## Locating a target effective hole mass among crystals that contain tin

For a set of 13 crystals that contain tin, a candidate with an effective hole mass of 1.49 mₑ, within 0.20 mₑ, was sought. The calculations were performed with SIESTA 5.4.2 and LDA, one candidate at a time. The crystal structures had been relaxed beforehand with PBEsol. For each candidate, the band gap obtained in earlier calculations is summarized in the table below.

| candidate | structure | band gap (eV) |
|---|---|---|
| Si4GeSn | C222 | 0.32 |
| Mg2SiSnO6 | R3 | 3.46 |
| BaSr3Sn2O8 | Cm | 2.67 |
| ZnSnBi2O6 | R3 | 2.98 |
| CdSnO3 | R-3 | 0.95 |
| ZnSnP2 | I-42d | 0.86 |
| SrHf2SnO6 | P4/mmm | 2.65 |
| HfSnO3 | P4mm | 1.33 |
| SnSiO4 | P2 | 2.06 |
| HfGe2SnO8 | P2/m | 1.12 |
| Cs2Sn2BrCl5 | Cmmm | 0.46 |
| Mg2SnO3 | P-3m1 | 0.57 |
| HfSiSn2O8 | Cmm2 | 1.82 |

Among crystals that contain tin, a larger band gap has been found in earlier results to go mostly with a larger effective hole mass, and the selection was guided accordingly.

1. The first candidate was Cs2Sn2BrCl5, for which an effective hole mass of 0.06 mₑ was obtained.
2. A crystal with a larger band gap was required, since the result was too low. For HfSnO3, with 1.33 eV, the calculation yielded 0.51 mₑ.
3. According to a linear estimate, the target corresponded to a band gap of about 3.22 eV. The next candidate was Mg2SiSnO6 (3.46 eV), which gave 2.03 mₑ.
4. A straight line through the last two results put the target at a band gap of about 2.70 eV. Of the candidates left, BaSr3Sn2O8 came nearest, at 2.67 eV, and gave 5.26 mₑ.
5. With BaSr3Sn2O8, the result departed from the target despite the rule of thumb, so the band gap is evidently not decisive on its own. The search was then continued. Since the value exceeded the target, HfSiSn2O8, with a smaller band gap of 1.82 eV, was calculated next, yielding 1.66 mₑ.

This crystal matches the target of 1.49 mₑ within the tolerance and was accordingly taken as the result of the search.